The task is to find a mean nearest-neighbour distance of 2.2646 Å, within 0.0200 Å, among 11 crystals of four elements. Candidates are calculated one at a time using PET-OMAD-S in UPET. The known mean atomic mass of all candidates is listed in the following table.

| candidate | mean atomic mass (u) |
|---|---|
| YSc3InN5 (Imm2) | 40.9 |
| In3B3AsP5 (P3m1) | 50.6 |
| LuBi2IO4 (P4/mmm) | 98.0 |
| Cs2Pb2Br3Cl3 (Pmmm) | 102.6 |
| Al5In2As6P (Cm) | 60.4 |
| Zn2Hg3Te3Se2 (R3m) | 127.3 |
| SrZnGaPt (R3m) | 104.5 |
| W3MoSi5Ge3 (P4mm) | 83.8 |
| HfTi2MoSi4 (Pmmm) | 60.3 |
| Hf4Ti2C3N3 (Pm) | 74.0 |
| Li2PbBiN (P4mm) | 88.8 |

Earlier results for crystals of four elements show that those with a higher mean atomic mass mostly have a larger mean nearest-neighbour distance. This guides the choice of candidates.

The calculation for SrZnGaPt, the first candidate, yields a mean nearest-neighbour distance of 2.6917 Å. The result exceeds the target. We move to a lower mean atomic mass and take Al5In2As6P (60.4 u), which yields 2.4583 Å. Too high. The next choice is YSc3InN5, whose mean atomic mass of 40.9 u is lower, and its result is 2.2521 Å. With this, the crystal that was looked for is found.